Using r2SCAN in VASP, we determine the biaxial strain in the (0001) plane at which ZrTiVN3 (P3m1) attains a volume per atom of 10.35 Å³, to within 0.01 Å³. We compute this quantity only at 0, +0.8, +1.6 and +2.4 %.

We start at +0.8 % and obtain 10.17 Å³. So far the value is too low. The known trend that stretching a crystal usually gives it more volume points toward +1.6 %, and the run there produces 10.26 Å³.

A straight line through the last two runs reaches the target at about +2.40 %. The nearest available setting, +2.4 %, gives 10.35 Å³. The result meets the tolerance, and no further runs are needed.